Calculations with PBEsol in VASP are used to find the pressure at which the volume per atom of Mo (bcc) equals 14.766 Å³ to within 0.030 Å³. Only the settings 0, 3, 6, 9 and 12 GPa were available for the runs.

A first run is made at 0 GPa and gives 15.357 Å³. It is known that pressure lowers the volume per atom. With the present value too high, the next run therefore uses 3 GPa, which yields 15.197 Å³.

The last two runs, joined by a straight line, place the target at about 11.1 GPa. At 12 GPa, the nearest setting to that, the result is 14.765 Å³. Here the tolerance is met, and the search stops after three runs in total.